Using LDA in GPAW, I look for the pressure at which the change in volume per atom of SnPbTeSe (P4/mmm) equals −6.4 %, within 0.2 %. You can choose among 1, 2, 3 and 4 GPa, since these are the settings at which runs can be done.

I start at 3 GPa and get −4.9 %. This is too high, and one run does not tell me which way to go. So I make a second run at 2 GPa, which gives −3.4 %. According to a linear estimate from the last two runs, about 4.0 GPa should hit the target. The nearest available choice is 4 GPa. It yields −6.3 %. That is within the tolerance, which ends the search.